The question is at which share of In replaced by Al the lattice parameter c of GaIn3AsP3 (Cm) reaches 7.23 Å, within 0.02 Å. Calculations with PBE in VASP 6.6.1 answer it. The available runs are limited to 0, 33.3, 66.7 and 100 %.

The search starts at 66.7 %. This gives 6.94 Å. This lies below the target. To find the direction, a second run is made at 100 %. The result is 6.81 Å.

The value moved away from the target. So the next run is at 33.3 %, on the other side. It gives 7.11 Å. A straight line through the last two points crosses the target at about 7 %. The run at 0 %, the nearest setting, gives 7.24 Å. The result is close enough to the target. The search took four runs.

The following table gives every run in this section, in the order in which it was carried out.

```
share replaced (%),c (Å)
66.7,6.94
100,6.81
33.3,7.11
0,7.24
```